# Finding the biaxial strain in the (0001) plane that gives MgCdTeS (P3m1) a chosen density

Using PBEsol in GPAW 26.7.0, we look for the biaxial strain in the (0001) plane that brings the density of MgCdTeS (P3m1) to 4.531 g/cm³, within 0.009 g/cm³. The answer has to come from a fixed set of settings, because runs are possible only at -3.6, -2.4, -1.2 and 0 %.

A first calculation at 0 % gives 4.336 g/cm³.

The last value is too low, and stretching a crystal usually lowers its density. So we step to -1.2 %, where the calculation returns 4.396 g/cm³.

We fit a straight line to the last two runs and read off about -3.9 %. The run at -3.6 %, nearest to that, gives 4.526 g/cm³.

That meets the target: at -3.6 % the value is 4.526 g/cm³.